## A search through films that contain gallium for a given electron affinity

Which of 15 films that contain gallium has an electron affinity of 3.853 eV, within 0.030 eV? We calculate the electron affinity for one candidate at a time. Each run uses PBEsol in VASP.

Previous calculations provide the band gap for all candidates. They are listed in the following table.

| candidate | crystal structure | film | band gap (eV) |
|---|---|---|---|
| GaIn2As2P(11-20) | P3m1 | 6.2 Å | 0.4 |
| Al3GaIn2As3P3(010) | Cm | 12.1 Å | 1.1 |
| ZnGa2S4(101) | – | 9 Å, S at the surface | 2.1 |
| GaCuTeS(11-20) | R3m | 7.9 Å | 0.7 |
| Al2Ga5N7(110) | – | 11 Å, Al at the surface | 1.6 |
| Ga2O3(0001) | R-3c | 11.2 Å | 2.8 |
| GaCuO2(100) | Pna2_1 | 8.0 Å | 0.4 |
| Al2Ga3As5(010) | Cm | 8.1 Å | 1.0 |
| AlGaSe3(010) | Cm | 7.6 Å | 1.0 |
| Ga2InP3(100) | I-4m2 | 7.9 Å | 1.0 |
| AlGa4AsP4(100) | Imm2 | 7.8 Å | 1.1 |
| GaInSb2(11-20) | P3m1 | 4.4 Å | 1.3 |
| SrAlGaSe4(101) | P4/nbm | 9.6 Å | 1.9 |
| Al2Ga2SbAsP2(010) | Cm | 8.0 Å | 0.9 |
| Ga5InP6(010) | Cm | 11.7 Å | 1.0 |

The choice is guided by earlier results for films that contain gallium. In those, the band gap and the electron affinity mostly move in opposite directions. A larger band gap therefore points to a smaller electron affinity.

1. The first calculation is for AlGa4AsP4(100). It gives 4.246 eV.
2. The last result is too high. We therefore try SrAlGaSe4(101), whose band gap of 1.9 eV is larger. This gives 3.793 eV.
3. The last two results give a linear estimate. The target should lie at a band gap of about 1.8 eV. Among those left, Al2Ga5N7(110) is closest at 1.6 eV. It yields 3.843 eV.

This is the crystal we were looking for. The search stops here.